The aim was to find the share of Na replaced by K at which the volume per atom of NaBr (rock salt) reached 26.2 Å³ within 0.5 Å³. This was determined from PBEsol calculations in VASP. The grid of settings comprised 0, 25, 50, 75 and 100 % only.

At 100 %, the initial calculation yielded 35.2 Å³. The starting run was made at the end of the available range, and its value was too high. Only settings on one side were left, and 75 % was tried next. It gave 33.3 Å³. Since the previous step was in the correct direction but too small, a run at 50 %, further along, was carried out. It yielded 31.1 Å³.

Proceeding further in the same direction, to 25 %, gave 28.7 Å³. The value had moved towards the target without reaching it, so the search continued in the same direction at 0 %, giving 26.0 Å³. The result met the target of 26.2 Å³ within the tolerance, so no further runs were made.